# Searching crystals with the zinc-blende structure for a target bulk modulus

Here we go through 13 crystals with the zinc-blende structure, calculating the bulk modulus of one at a time with PET-OMat-S+D3(BJ) in UPET 0.3.1, until one reaches 78.88 GPa within 5.00 GPa.

Here are the formation energies of the candidates, from calculations done before.

| candidate | formation energy (eV/atom) |
|---|---|
| ZnS | −0.8750 |
| GaAs | −0.2899 |
| InAs | −0.1662 |
| GaSb | −0.0872 |
| CdSe | −0.5514 |
| ZnSe | −0.6573 |
| InSb | −0.0305 |
| CdS | −0.6841 |
| GaN | −0.6158 |
| HgTe | −0.0860 |
| GaP | −0.4047 |
| HgS | −0.1940 |
| AlN | −1.5352 |

Earlier results for crystals with the zinc-blende structure show that those with a higher formation energy mostly have a lower bulk modulus. This guides the choice of candidates.

The search begins with CdS. Its calculated bulk modulus is 57.73 GPa. Too low, so we pick a lower formation energy. For ZnS, with −0.8750 eV/atom, we get 76.43 GPa. ZnS gives 76.43 GPa, which meets the target. We needed two runs.